**Finding a crystal with the wanted estimated Vickers hardness among crystals that contain arsenic**

We search 15 crystals that contain arsenic for one with an estimated Vickers hardness of 6.09 GPa, within 0.10 GPa, and calculate each candidate in turn with PET-OMAD-S+D3(BJ) in UPET. Earlier calculations give the formation energy for every candidate, as the following table shows.

```
candidate       structure  formation energy (eV/atom)
Ga5SbAs4               Cm                     -0.2164
Al4As3P             P-43m                     -0.3931
Al4Ga2AsP5             Cm                     -0.4412
Al4AsP3             P-43m                     -0.4697
Al3GaSb2As2            Pm                     -0.1783
In3AsP2              Imm2                     -0.1426
Al5AsP4               R3m                     -0.4770
In7Sb2As5             R3m                     -0.0702
Al6SbAsP4              Cm                     -0.3862
Al2In5As6N           Imm2                     -0.1119
AlGaInSbAs2            C2                     -0.1480
Al3GaIn2Sb2As4         C2                     -0.1539
In5SbAs2P2          I-4m2                     -0.0925
Al3AsPN              P3m1                     -0.4769
Al5GaAs2P4             Cm                     -0.4326
```

Among crystals that contain arsenic, a higher formation energy mostly goes with a lower estimated Vickers hardness, according to earlier results. This guides which candidate we try.

We begin with Al3AsPN and obtain an estimated Vickers hardness of 5.62 GPa. The result is too low. Next comes Al5AsP4, whose formation energy is lower at -0.4770 eV/atom, and it yields 6.18 GPa. This is the crystal we look for, and no further candidates are needed.